## A set bulk modulus sought among crystals of space group Pm

Goal: among 10 crystals of space group Pm, a crystal with a bulk modulus of 47.6 GPa (within 1.0 GPa). Each candidate was run singly with Stillinger-Weber in LAMMPS.

The volume per atom of each candidate was already known from earlier calculations:

<table>
<tr><th>candidate</th><th>volume per atom (Å³)</th></tr>
<tr><td>Cd5Te3SeS</td><td>30.714</td></tr>
<tr><td>Zn5Cd3S8</td><td>21.594</td></tr>
<tr><td>Zn3Hg2TeSe2S2</td><td>24.577</td></tr>
<tr><td>Cd3HgTe2Se2</td><td>30.701</td></tr>
<tr><td>Zn8Te3Se2S3</td><td>23.921</td></tr>
<tr><td>Zn2Cd2Te2SeS</td><td>27.238</td></tr>
<tr><td>Zn3Cd3Te2Se2S2</td><td>25.997</td></tr>
<tr><td>Zn4Te3Se</td><td>26.896</td></tr>
<tr><td>Zn2CdHgTe2Se2</td><td>28.147</td></tr>
<tr><td>ZnCd3TeSe2S</td><td>27.108</td></tr>
</table>

For crystals of space group Pm, earlier results showed volume per atom and bulk modulus moving in opposite directions: where the volume per atom was larger, the bulk modulus was mostly lower. The candidates were chosen accordingly.

Run 1 was on Zn4Te3Se. The bulk modulus came to 64.8 GPa. Since the value was too high, the next candidate needed a larger volume per atom. Cd5Te3SeS, at 30.714 Å³, was run and gave 47.5 GPa. The value fell within the tolerance, so the search ended with this crystal.